The task is to find, among 13 crystals of space group P4/mmm, a crystal with a maximum zone-centre phonon frequency without LO shift of 277.1 cm⁻¹, within 20.0 cm⁻¹. The maximum zone-centre phonon frequency without LO shift is computed for one candidate after another, using PET-OMAD-S in UPET 0.3.1. The table below gives the known mean atomic mass of every candidate.

| candidate | mean atomic mass (u) |
|---|---|
| Sc6AlB2Sb | 44.0 |
| Rb2PtCl4 | 72.5 |
| LiAuSe | 94.3 |
| NbAg2Rh | 102.9 |
| TiTaVAl5 | 51.8 |
| ZrTaC2 | 74.0 |
| Re3MoO12 | 52.9 |
| NaLiSc2Te4 | 78.8 |
| PtRu | 148.1 |
| Ba3GeSe4 | 100.1 |
| NaLiSc2Se4 | 54.5 |
| TiRu5W4 | 128.9 |
| ZrSiN2 | 36.8 |

For crystals of space group P4/mmm, earlier results link the mean atomic mass to the maximum zone-centre phonon frequency without LO shift. A higher mean atomic mass mostly comes with a lower maximum zone-centre phonon frequency without LO shift. The search follows this trend.

The search begins with ZrSiN2, which gives 564.2 cm⁻¹. The result exceeds the target. The next candidate should have a higher mean atomic mass. We take NaLiSc2Te4, whose mean atomic mass is 78.8 u, and obtain 261.9 cm⁻¹. The value matches the target within the tolerance. This crystal is the one sought, found after two runs.